For Gd (hcp), the pressure is to be found at which the volume per atom equals 34.5 Å³ within 0.3 Å³. To this end, a series of calculations is performed in the unnamed plane-wave code with PBE. Runs were possible at -2, -1, 0 and 4.2 GPa only, and the discussion below is confined to these settings.

Beginning at -2 GPa, the first run returns 35.9 Å³. At 0 GPa, the calculation gives 33.6 Å³. This setting was selected because the preceding value was too high and because pressure lowers the volume per atom. From the last two runs, a linear estimate gives about -0.8 GPa. Of the available settings, -1 GPa lies closest, and it yields 34.7 Å³. This is sufficiently close to the target value of 34.5 Å³, and the search ends here.